The task is to find the biaxial strain in the (010) plane at which the mean nearest-neighbour distance of NbW3S8 (Pmm2) reaches 2.4268 Å, within 0.0010 Å. We answer this with r2SCAN+D3(BJ) calculations in the unnamed code. Only the settings 0, +1.2, +2.4 and +3.6 % can be used for runs.

We start at +3.6 % and obtain 2.4360 Å. The next run uses +1.2 %. It was chosen because the value so far is too high and because stretching a crystal usually moves its atoms apart. The result is 2.4185 Å. A straight line through the last two runs reaches the target at about +2.3 %. The nearest setting available is +2.4 %, which gives 2.4269 Å. That is close enough to 2.4268 Å to fall within the tolerance, and the search stops after three runs.

The table below lists every run described above, in the order in which it was made.

<table>
<tr><th>strain (%)</th><th>mean nearest-neighbour distance (Å)</th></tr>
<tr><td>3.6</td><td>2.4360</td></tr>
<tr><td>1.2</td><td>2.4185</td></tr>
<tr><td>2.4</td><td>2.4269</td></tr>
</table>